Worked example: choosing from films that contain tungsten by density of states near the Fermi level

The task is to find, among 15 films that contain tungsten, a crystal whose density of states near the Fermi level is 0.815 states/eV per atom within 0.040 states/eV per atom. Each candidate is calculated in turn with PBE, using Quantum ESPRESSO. Earlier calculations have provided the mean nearest-neighbour distance for every candidate. These are collected in the following table.

```
candidate       crystal structure                     film  mean nearest-neighbour distance (Å)
ReWB(110)                    Fmmm                    4.0 Å                                2.268
NbWCN(11-20)                 P3m1                    5.9 Å                                2.093
NbWSi4(010)                  Cmmm                   16.1 Å                                2.591
TiW4(0001)                   R-3m                   13.8 Å                                2.649
TaW2N3(10-10)               P-62c                    4.3 Å                                2.122
AgW4(010)                    Fmmm                    4.5 Å                                2.622
W2MoSi6(001)                 Immm                   19.4 Å                                2.591
Ta2WMo3(100)                    –   10 Å, W at the surface                                2.671
TaW(110)                CsCl type                    9.2 Å                                2.755
WMo3N2(010)                  Imm2                    8.5 Å                                2.081
WP2(100)                     C2/m                    3.7 Å                                2.438
TiW(010)                     Cmmm                    9.1 Å                                2.688
TiTa2W2Mo(010)                  –  14 Å, Ti at the surface                                2.736
VWN2(100)                    Imm2                    7.1 Å                                2.053
VW3Si8(010)                  Immm                   11.8 Å                                2.552
```

Among films that contain tungsten, a larger mean nearest-neighbour distance has mostly gone with a higher density of states near the Fermi level in earlier results, and this guides which candidate to try.

The search opens with AgW4(010), which gives 0.771 states/eV per atom. Since the value is too low, we choose TiW4(0001), with a larger mean nearest-neighbour distance of 2.649 Å, and obtain 0.684 states/eV per atom. This result for TiW4(0001) runs against the rule of thumb, showing that other things besides the mean nearest-neighbour distance matter. The search continues. Since the value is too low, we choose TaW(110), with a larger mean nearest-neighbour distance of 2.755 Å, and obtain 0.840 states/eV per atom. With this result we have found the crystal sought, and the search ends.